Calculations with PBEsol in GPAW 26.7.0 are used to find the share of As replaced by Bi at which the lattice parameter a of YAs (rock salt) equals 5.73 Å to within 0.02 Å. Within this work, runs are possible at 0, 25, 50, 75 and 100 % and at no other settings.

The first run, at 25 %, gives 5.88 Å. This is too high, and a single run does not show which way to go, so a second run is made at 0 %. It gives 5.74 Å. This is within the tolerance, so the search ends here.